The aim was to find the biaxial strain in the (010) plane at which the volume per atom of TiTaAl3Co (Amm2) reached 14.83 Å³, within 0.02 Å³. Calculations with PBEsol in GPAW 26.7.0 were used to answer this. Calculations could be carried out only at 0, +0.75, +1.5 and +2.25 %.

The search began at 0 %, which gave 14.61 Å³. The run left the value too low. As stretching a crystal usually gives it more volume, the setting was moved to +1.5 %, and the result was 14.82 Å³. The result lay close enough to the target of 14.83 Å³, so the search stopped here.